**Target ionisation energy among films that contain arsenic**

Target: an ionisation energy of 4.632 eV ± 0.020 eV, sought among 10 films that contain arsenic. Each candidate is a separate HSE06@PBE calculation in GPAW 26.7.0. The crystal structures had been relaxed beforehand with r2SCAN, not with the method used for these calculations.

The table below lists the band gap of each candidate, taken from earlier calculations.

| candidate | crystal structure | film | band gap (eV) |
|---|---|---|---|
| In2AsP(11-20) | R3m | 6.3 Å | 1.119 |
| Ga5As3P2(100) | Imm2 | 3.9 Å | 2.400 |
| Ga3As2P(010) | Imm2 | 17.8 Å | 1.542 |
| BaCd2As2(10-11) | P-3m1 | 13.9 Å | 0.919 |
| BAs(110) | zinc blende | 6.8 Å | 1.261 |
| AlGa4As5(010) | Cm | 4.0 Å | 2.330 |
| Al3As2P(100) | I-4m2 | 8.0 Å | 1.940 |
| MgSnAs2(110) | I-42d | 6.5 Å | 1.070 |
| BeSiAs2(110) | I-42d | 11.3 Å | 1.083 |
| Ga2InAsP2(010) | Cm | 4.0 Å | 2.482 |

Earlier work on films that contain arsenic suggests that their band gaps and ionisation energies mostly rise together, a larger band gap going with a higher ionisation energy. That guided the selection here. First candidate: Ga3As2P(010), 5.348 eV. Too high. Moving to a smaller band gap, the search takes BaCd2As2(10-11), at 0.919 eV, which returns 4.642 eV. This crystal is therefore the one sought, and the search ends here.